This section describes a search among 16 crystals of three elements for one whose mean nearest-neighbour distance equals 2.61 Å, within 0.03 Å. Each candidate is calculated individually with PBE+D2 in Quantum ESPRESSO.

The following table lists the candidates and their known mean atomic mass.

\begin{tabular}{lr}
\hline
candidate & mean atomic mass (u) \\
\hline
SrGeN2 (P4/nmm) & 47 \\
Al3SbAs2 (P3m1) & 59 \\
CdSnAs2 (I-42d) & 95 \\
YInN2 (P4/mmm) & 58 \\
Ni2SbAs (P-6m2) & 79 \\
SrTiN2 (P4/nmm) & 41 \\
MoTeSe (P-3m1) & 101 \\
InAlN2 (R3m) & 42 \\
Al3As2N (P3m1) & 41 \\
InBrO (Pmmn) & 70 \\
Al4As3P (P-43m) & 45 \\
InCuO2 (P6\_3/mmc) & 53 \\
GeSnSe2 (R-3m) & 87 \\
Al2SbAs (R3m) & 63 \\
Al3As2P (P3m1) & 44 \\
YAlN2 (P4/mmm) & 36 \\
\hline
\end{tabular}

For crystals of three elements, previous results indicate that the mean nearest-neighbour distance is mostly larger where the mean atomic mass is higher. The next candidate is chosen on this basis.

For InAlN2, the first crystal considered, the calculation gives 1.96 Å. Being below the target, this result points to a crystal with a higher mean atomic mass. CdSnAs2, whose mean atomic mass is 95 u, gives 2.61 Å. This crystal is therefore the one sought, and the search ends after two runs.